Finding the shear strain between [010] and [001] that gives GaIn2P3 (Imm2) a target band gap

This workflow looks for the shear strain between [010] and [001] that brings the band gap of GaIn2P3 (Imm2) to 0.798 eV, with a tolerance of 0.004 eV. The calculations use PBEsol in the unnamed plane-wave code. The set of settings for which runs can be carried out is fixed to 0, +2.25, +4.5 and +6.75 %.

The first run, at 0 %, gives 0.807 eV.
With the first run at the edge of the available settings already too high, the search can only continue in one direction. It proceeds to +4.5 %, where the result is 0.706 eV.
The runs at 0 % and +4.5 % bracket the target. A run at +2.25 %, which lies between them, gives 0.796 eV.
This result is within the tolerance, so the search ends here.
From an interpolation between the calculated runs, the value of exactly 0.798 eV corresponds to about +1.84 %.

Each run mentioned above is summarised in the table that follows, in the order it was made.

| strain (%) | band gap (eV) |
|---|---|
| 0 | 0.807 |
| 4.5 | 0.706 |
| 2.25 | 0.796 |